### Pressure that gives MgCN2 (R-3m) the wanted band gap

The goal is a band gap of 5.99 eV for MgCN2 (R-3m), within 0.02 eV. The setting varied is the pressure. Calculations use GLLB-SC in GPAW. Structure relaxation was done in a separate step with r2SCAN. Runs are possible only at the following settings: 0, 4, 8, 12 and 16 GPa.

Run one uses 12 GPa. It yields 5.87 eV. The first value falls short of the target. To find the direction, a second run is made at 16 GPa. Its result is 5.76 eV.

A straight line through the last two runs reaches the target at about 7.6 GPa. The nearest available setting is 8 GPa. The run at 8 GPa gives 5.99 eV. This value lies within the tolerance. The search is complete after three runs.